Of 10 molybdenum-doped crystals that contain silicon, the aim was to identify one with a change in volume per atom of −0.59 %, to within 0.06 %. The change in volume per atom was obtained with PET-OMAD-S in UPET, candidate by candidate.

Values of the distance to the site's neighbours for all candidates came from earlier calculations and are shown below.

| candidate | crystal structure | defect | mean distance to neighbours (Å) |
|---|---|---|---|
| HfTiSi4 | F222 | Mo-doped, cell of 36 atoms | 2.6651 |
| TiTaSi4 | F222 | Mo-doped, cell of 36 atoms | 2.8328 |
| ZrFePdSi2 | I-4m2 | Mo-doped, cell of 25 atoms | 3.0027 |
| Hf2V2SiGe | P4mm | Mo-doped, cell of 24 atoms | 2.5951 |
| W4Si5Ge3 | Cm | Mo-doped, cell of 36 atoms | 2.6570 |
| TiCoNiSi3 | R3m | Mo-doped, −1% biaxial strain in the (0001) plane, cell of 24 atoms | 2.5809 |
| TiNbSi2 | Immm | Mo-doped, cell of 32 atoms | 2.7484 |
| Ta2Si | I4/mcm | Mo-doped, cell of 24 atoms | 2.9885 |
| ScNbSi4 | I4/mmm | Mo-doped, cell of 24 atoms | 2.6321 |
| WSi2 | I4/mmm | Mo-doped, cell of 27 atoms | 2.6092 |

Among molybdenum-doped crystals that contain silicon, earlier results had shown that a larger distance to the site's neighbours was mostly accompanied by a smaller change in volume per atom. I used this to choose the next candidate.

Starting with Mo-doped Hf2V2SiGe, the change in volume per atom was found to be 0.59 %.

This was too high, so a crystal with a larger distance to the site's neighbours was tried next: Mo-doped TiTaSi4, with a distance to the site's neighbours of 2.8328 Å. It gave −0.36 %.

The result was too high. A candidate with a larger distance to the site's neighbours was therefore chosen, Mo-doped Ta2Si at 2.9885 Å, and it gave −0.62 %.

This crystal met the target within the tolerance, which concluded the search after three runs.